Finding the biaxial strain in the (010) plane that gives Y2ScNbO7 (Cm) a chosen density

Using PET-OMAD-S in UPET, we search for the biaxial strain in the (010) plane at which the density of Y2ScNbO7 (Cm) equals 4.18 g/cm³, give or take 0.01 g/cm³. Calculations are available only at -2.4, -1.2, 0, +1.2 and +2.4 %, so the answer has to be one of these settings.

Starting at +2.4 %, we find 4.09 g/cm³. The value so far is too low. Since stretching a crystal usually lowers its density, the next setting to try is +1.2 %, which gives 4.12 g/cm³. From a straight line through the two latest points, the target should lie at roughly -1.2 %. A run at -1.2 %, the nearest setting to this, yields 4.18 g/cm³. This is within the tolerance, so the search ends here.